**The minimum direct gap of crystals that contain sulfur: a screening**

Which of 10 crystals that contain sulfur has a minimum direct gap of 0.4 eV, within 0.1 eV? We calculate the minimum direct gap with PW91 in GPAW, one candidate at a time. The crystal structures come from an earlier relaxation with PBEsol. The known mean atomic mass of all candidates appears in the following table.

| candidate | structure | mean atomic mass (u) |
|---|---|---|
| Lu2MgS4 | I-42d | 72 |
| Mg6Te2SeS3 | P3m1 | 48 |
| Pb2SeS | P3m1 | 131 |
| Cd4SeS3 | P-43m | 78 |
| Pb4Se3S | I4/mmm | 137 |
| ZnS | wurtzite | 49 |
| Li3PS4 | I-42m | 23 |
| Zn2HgSe2S | I-4m2 | 87 |
| SrS | rock salt | 60 |
| Pb2TeS | R-3m | 144 |

Earlier results for crystals that contain sulfur guide the search. In these crystals, the minimum direct gap is mostly smaller when the mean atomic mass is higher.

The search starts with Lu2MgS4, whose minimum direct gap comes out as 2.4 eV. The result lies above the target. We therefore turn to Pb2TeS, whose mean atomic mass of 144 u is higher, and obtain 0.5 eV. That matches the target of 0.4 eV, and the search stops after two runs.